Here we search for a volume per atom of 22.976 Å³, within 0.400 Å³, among 8 crystals of space group P4/mmm. Candidates are calculated one at a time with MACE-MPA-0 in MACE.

We already know the mean atomic mass of all candidates. They are listed below.

```
candidate  mean atomic mass (u)
Ti2SnPbS6                  61.4
MgScNO                     24.8
YScAs2                     70.9
Nd2HgSiO6                  61.3
CaZr2SnO6                  43.7
ScTiCu2                    55.0
K2TaBiO6                   56.4
BaPd2As2                  100.0
```

Earlier results tell us something useful here: among crystals of space group P4/mmm, the volume per atom is mostly larger when the mean atomic mass is higher. The choice of candidates follows this trend.

Starting with Ti2SnPbS6, we get a volume per atom of 21.239 Å³. The result is below the target. We therefore pick a crystal with a higher mean atomic mass, YScAs2 (70.9 u), and get 22.974 Å³. That meets the target of 22.976 Å³ within the tolerance, so this is the crystal we wanted.